### Volume per atom of HfSe2 (CdI2 type) as a function of share of Hf replaced by Ti

This entry determines the share of Hf replaced by Ti at which HfSe2 (CdI2 type) attains a volume per atom of 23.343 Å³, within a tolerance of 0.200 Å³. The calculations use r2SCAN+D3(BJ) and were run in GPAW. The available settings are restricted to 0, 25, 50, 75 and 100 %, and no intermediate values can be computed.

The first run, at 25 %, gives 24.337 Å³. Being too high, this value calls for a second run, since the direction of change cannot be inferred from one result. At 0 % the value is 25.182 Å³.

A linear estimate from the last two results places the target near 54 %. The run is therefore made at 50 %, the closest setting available, and yields 23.476 Å³. It agrees with the target of 23.343 Å³ within the tolerance, which concludes the search.